**Finding a target effective hole mass in crystals of space group P4mm**

Which of 10 crystals of space group P4mm has an effective hole mass of 1.75 mₑ, within 0.06 mₑ? We calculate the effective hole mass one candidate at a time with PBE in GPAW. We already have the minimum direct gap of every candidate from earlier calculations. The table shows them.

| candidate | minimum direct gap (eV) |
|---|---|
| ScAl2GaN4 | 0.806 |
| K2BrCl | 4.245 |
| BaSr2AsP | 1.256 |
| Rb2BrCl | 4.170 |
| YScAl2N4 | 0.303 |
| SrTi2SnO6 | 2.271 |
| ZrSnO3 | 2.201 |
| BaCaHf2O6 | 3.827 |
| ZrTi2Pb3O9 | 2.813 |
| ZrSnPb2O6 | 2.555 |

We use a trend from earlier results for crystals of space group P4mm: where the minimum direct gap is larger, the effective hole mass is mostly larger. The first candidate is YScAl2N4. Its effective hole mass comes out as 0.36 mₑ. The value is below the target. We move to a larger minimum direct gap and try ZrSnPb2O6 (2.555 eV), which gives 1.10 mₑ. Since the result is too low, the next candidate has a larger minimum direct gap: BaCaHf2O6, at 3.827 eV, giving 1.76 mₑ. That is the crystal we were after. The search ends.